## Crystals of space group R3m and the search for a wanted effective electron mass

The task is to find, among 12 crystals of space group R3m, a crystal with an effective electron mass of 0.174 mₑ within 0.010 mₑ. We use PBEsol in Quantum ESPRESSO 7.5 and treat the candidates one by one. We take the crystal structures from relaxations carried out beforehand with PBE.

For each candidate, the minimum direct gap is already known from previous calculations. The table collects these values.

```
candidate,minimum direct gap (eV)
Si9Ge5,0.751
InBN2,0.754
YSc3InN5,1.293
AlInO3,2.177
InGaZnO4,1.031
Zn4HgS5,0.708
Al5As3P2,1.938
Zn5Te3Se2,0.407
GaInP2,0.455
Zn4CdS5,1.364
Al4AsP3,2.150
KBrO3,3.838
```

For crystals of space group R3m, previous results indicate that minimum direct gap and effective electron mass mostly rise together, so that a larger minimum direct gap points to a larger effective electron mass. This serves as a guide in the search.

For YSc3InN5, our first candidate, the calculation yields 0.351 mₑ.

Since the result exceeds the target, the next candidate has a smaller minimum direct gap. We take GaInP2 (0.455 eV) and find 0.056 mₑ.

From a linear estimate through the last two points, the target requires a minimum direct gap near 0.790 eV. The nearest remaining candidate is InBN2, at 0.754 eV, which gives 0.151 mₑ.

This result is too low, so we turn to a crystal with a larger minimum direct gap: InGaZnO4, whose minimum direct gap is 1.031 eV. It gives 0.173 mₑ.

This is the crystal the search looks for, and the search ends after four runs.